Worked example: the biaxial strain in the (001) plane at which Co6NiPd (Pm) reaches a given volume per atom

At what biaxial strain in the (001) plane does the volume per atom of Co6NiPd (Pm) reach 10.775 Å³, to within 0.030 Å³? We answer this with calculations using PBEsol in VASP 6.6.1. We are restricted to the settings -4.5, -3, -1.5 and 0 %, since runs are possible at these and at no others.

The opening run is made at 0 %, and it returns 10.991 Å³. As the current value is too high and stretching a crystal usually gives it more volume, the search moves to −3 %. This gives 10.526 Å³. The straight line through the last pair of points crosses the target at about −1.4 %, so the next run is at −1.5 %, the nearest setting. It yields 10.756 Å³. This meets the target of 10.775 Å³ within the tolerance, and the search ends after three runs.